I search 13 crystals of space group R3m for a minimum direct gap of 2.05 eV, within 0.07 eV, calculating each candidate in turn with LAK in VASP. For the structures, I used the result of a relaxation with PBEsol done before these runs.

I start from the known mean atomic mass of the candidates, listed here.

| candidate | mean atomic mass (u) |
|---|---|
| ScAgS2 | 54.24 |
| AlIn6As3P4 | 76.04 |
| Y2Pd2SiTe | 91.06 |
| CdHgS2 | 94.28 |
| GaInN2 | 53.14 |
| MgCdSeS | 61.94 |
| Al5SbAs2P2 | 46.85 |
| MgAlGaO4 | 26.43 |
| AlIn4P5 | 64.11 |
| Cd2SeS | 83.96 |
| VAlC2 | 25.49 |
| Ga5As4P | 67.93 |
| B2PN | 16.65 |

Earlier results for crystals of space group R3m show that those with a higher mean atomic mass mostly have a smaller value of minimum direct gap. I use this to choose the next candidate.

I start with MgAlGaO4, which gives 3.94 eV. That is too high, so I take a crystal with a higher mean atomic mass next: AlIn6As3P4, whose mean atomic mass is 76.04 u. It gives 1.17 eV. Drawing a straight line through the last two points, I expect the target near a mean atomic mass of 60.28 u. I take MgCdSeS, at 61.94 u the nearest one left, and get 2.65 eV. The straight line through the last two results crosses the target at a mean atomic mass near 67.66 u. The nearest candidate still open is Ga5As4P, with 67.93 u, and its result is 1.59 eV. From the last two results, a linear estimate puts the target at a mean atomic mass of about 65.33 u. Among the remaining crystals, AlIn4P5 is closest with 64.11 u. It gives 2.00 eV. That matches the target of 2.05 eV within the tolerance, and I stop after five runs.